Target: a Fermi velocity of 6.446 ×10⁵ m/s, within 0.100 ×10⁵ m/s, among 12 crystals that contain scandium. Candidates are computed one by one using rev-vdW-DF2 in CP2K 2026.2. From earlier calculations, the candidates have the following mean nearest-neighbour distances:

| candidate | mean nearest-neighbour distance (Å) |
|---|---|
| Sc2ZnPd (Heusler) | 2.87 |
| ScPd2Sn (Heusler) | 2.86 |
| ScPd3 (Cu3Au type) | 2.82 |
| ScInPd2 (Heusler) | 2.84 |
| ScH2 (fluorite) | 2.06 |
| ScAg (CsCl type) | 2.96 |
| ScRu (CsCl type) | 2.77 |
| ScB2 (P6/mmm) | 2.05 |
| Sc2AlAg (F-43m) | 2.94 |
| ScCd (CsCl type) | 3.05 |
| ScSe (rock salt) | 2.73 |
| ScAl (CsCl type) | 2.92 |

Earlier results show that, for crystals that contain scandium, the Fermi velocity is mostly lower when the mean nearest-neighbour distance is larger. This guides which candidate comes next.

The search begins with Sc2ZnPd, at 4.446 ×10⁵ m/s.

Below the target, hence ScSe next, whose mean nearest-neighbour distance of 2.73 Å is smaller. Result: 6.459 ×10⁵ m/s.

This lies close enough to the target of 6.446 ×10⁵ m/s, which makes this crystal the answer.